# Thickness of a film with (111) faces needed for the target work function of Al3Ni (Cu3Au type)

This report tracks a search for the thickness of a film with (111) faces that brings the work function of Al3Ni (Cu3Au type) to 4.134 eV within 0.008 eV, using PBE in GPAW 26.7.0. At present, runs can be done only at 6.7, 8.9, 11.1 and 13.3 Å.

The first result, at 11.1 Å, is 4.076 eV. This falls short of the target. To learn the direction, we run at 13.3 Å and get 4.011 eV. The change went the wrong way. Going to the other side, at 8.9 Å, gives 4.138 eV. This is within tolerance of the target, so the search ends.